The aim is to find the pressure that brings the lattice parameter c of InCuSe2 (I-42d) to 11.446 Å with a tolerance of 0.010 Å. Calculations are carried out at the PBEsol level in VASP. No settings other than 0, 1, 2, 3 and 4 GPa were included in the calculations.

Starting at 4 GPa, we obtain 11.406 Å. The result to date is too low. It is established that pressure usually shortens the lattice parameters, so the search continues with 3 GPa, for which a value of 11.451 Å is obtained. As this matches 11.446 Å within the tolerance, the procedure is complete after two runs. Interpolating between the calculated points, the target of 11.446 Å itself would be attained at about 3.11 GPa.